I want the transverse strain of Nb2IrRuO8 (Cmmm) to come to -0.25 %, within 0.05 %, and I search for the strain along [010] under uniaxial stress that achieves this with PBE calculations in VASP 6.6.1. I can only run the calculations at -3, -1.5, +1.5 and +3 %, so the answer must be picked from these settings.

At -3 %, the first result is 0.52 %. With the value too high, I look at what we know: a crystal that is stretched in one direction usually shrinks across it. This points me to -1.5 %, and that run gives 0.25 %.

Drawing a straight line through the last two results, I expect the target near +1.3 %. I run the closest available setting, +1.5 %, and get -0.23 %. Close enough: the search finishes here, after three runs in total.